Among 12 crystals that contain tungsten, one with a density of states near the Fermi level of 0.91 states/eV per atom, within 0.02 states/eV per atom, is sought. Candidates are calculated one at a time with LDA in Quantum ESPRESSO. These calculations use structures previously relaxed with PBEsol.

The table lists the known mean atomic mass of every candidate.

| candidate | mean atomic mass (u) |
|---|---|
| Ta2WN3 (P-62m) | 97.96 |
| Ta2W (Fmmm) | 181.91 |
| Ta3W4 (C2/m) | 182.60 |
| WMo6 (Fmmm) | 108.51 |
| NbWO4 (Cmmm) | 56.79 |
| NbW3 (P2/m) | 161.11 |
| NbW3CN3 (P3m1) | 87.31 |
| NbWSi3C5 (P3m1) | 42.11 |
| Hf2W (Fmmm) | 180.27 |
| TaW2Mo (Cmm2) | 161.15 |
| ReW2 (Fmmm) | 184.63 |
| Sr2CoWO6 (Fm-3m) | 51.40 |

Among crystals that contain tungsten, a higher mean atomic mass mostly goes with a higher density of states near the Fermi level, according to earlier results. The search uses this.

The search starts with Ta2WN3: 0.49 states/eV per atom. That is too low, so a crystal with a higher mean atomic mass comes next: Ta2W, with 181.91 u. It gives 0.91 states/eV per atom. Being close enough to 0.91 states/eV per atom, this crystal ends the search.